Screening crystals with the Heusler structure that contain iron by formation energy

Goal: find which of 13 crystals with the Heusler structure that contain iron has a formation energy of -0.25 eV/atom, within 0.03 eV/atom. We calculate the formation energy one candidate at a time with SevenNet-l3i5 in SevenNet.

Each candidate's mean nearest-neighbour distance is known from previous calculations and listed below.

```
candidate  mean nearest-neighbour distance (Å)
InFeCo2                                 2.5900
Zn2FeSi                                 2.6400
GaFe2Ru                                 2.5725
FeRu2Pb                                 2.7208
FeCo2Si                                 2.4374
FeNi2Si                                 2.4615
Mn2FeSi                                 2.4251
ZnFe2Ru                                 2.5625
FeRu2Sn                                 2.6763
CdFe2Ru                                 2.6735
FeCo2Ge                                 2.4833
Fe2RuPb                                 2.7136
ScTaFe2                                 2.6647
```

The choice is guided by earlier results for crystals with the Heusler structure that contain iron, where a larger mean nearest-neighbour distance mostly came with a higher formation energy.

Starting with Zn2FeSi: 0.24 eV/atom. Too high, so we chose FeCo2Ge, with a smaller mean nearest-neighbour distance of 2.4833 Å. It gives -0.23 eV/atom. This one fits -0.25 eV/atom within the tolerance, so the search ends here after two runs.